Finding a crystal with a target elastic constant C44 among crystals of space group I-4m2

We screen 9 crystals of space group I-4m2 for an elastic constant C44 of 10 GPa, allowing 2 GPa, with sequential PBEsol calculations in GPAW 26.7.0.

Earlier calculations give the following values of formation energy for the candidates.

\begin{tabular}{lr}
\hline
candidate & formation energy (eV/atom) \\
\hline
Zn3TeS2 & -0.635 \\
Zn2HgTe2Se & -0.373 \\
B3SbAs2 & 0.147 \\
MgHg2SeS2 & -0.614 \\
Hg3Te2S & -0.162 \\
Mg2HgSe2S & -0.937 \\
Al3AsP2 & -0.523 \\
In3SbP2 & -0.136 \\
CsGaF4 & -2.623 \\
\hline
\end{tabular}

For crystals of space group I-4m2, a higher formation energy mostly goes with a higher elastic constant C44 in earlier results. We use this trend to choose the next candidate. Mg2HgSe2S comes first, with a calculated elastic constant C44 of 23 GPa. To bring the value down, we move to CsGaF4, which has a lower formation energy (-2.623 eV/atom). Its result is 10 GPa. The crystal thus meets the target of 10 GPa, and no further candidate is needed.